Among 9 films that contain germanium, we look for one whose net spin moment per atom equals 0.712 μB within 0.030 μB. VASP calculates the net spin moment per atom at the PBE level for one candidate at a time. A prior PBEsol relaxation fixes the structures used here. The following table gives the density of states near the Fermi level of the candidates, taken from earlier calculations.

```
candidate            crystal structure                     film  DOS within 0.2 eV of the Fermi level (states/eV per atom)
Co3Ru3Si3Ge2Pb(100)                  –  14 Å, Pb at the surface                                                      0.571
Fe3Os3Ge2(111)                       –   8 Å, Os at the surface                                                      1.132
MnFeGe2(100)                      P2_1                   13.9 Å                                                      0.693
MnAlGe(100)                     P4/nmm                    7.7 Å                                                      0.639
Mn3Ge(111)                  Cu3Au type                    4.1 Å                                                      0.917
Fe3Ni3Ge2(111)                       –   8 Å, Ni at the surface                                                      1.071
LuTi2Ge2Sb(100)                      –   7 Å, Lu at the surface                                                      0.809
MgMn2AlGe2(001)                      –  12 Å, Mg at the surface                                                      0.399
CoRuSiGe(100)                     P2_1                   13.9 Å                                                      0.580
```

Earlier results for films that contain germanium show that a higher density of states near the Fermi level mostly goes with a larger net spin moment per atom. This guides the choice of the next candidate.

First, Fe3Ni3Ge2(111) yields 0.913 μB.

Too high. The next choice is Mn3Ge(111), with a lower density of states near the Fermi level of 0.917 states/eV per atom, and it returns 0.704 μB.

This crystal satisfies the target of 0.712 μB within the tolerance, and the search closes after two runs.